Reaching a target in-plane stress for WSi2 (I4/mmm) by adjusting the biaxial strain in the (110) plane

Which biaxial strain in the (110) plane gives WSi2 (I4/mmm) an in-plane stress of 7.1 GPa? We accept any result within 2.0 GPa. To find out, we run r2SCAN calculations in VASP. Only the following settings can be chosen for a run: -3, -1.5, +1.5 and +3 %.

First we try -1.5 %. We obtain -10.0 GPa. The current value is too low. Here the physics helps, since more stretching needs more tensile stress. The next setting is therefore +1.5 %. It gives 8.4 GPa. This is within the tolerance. So the search stops here.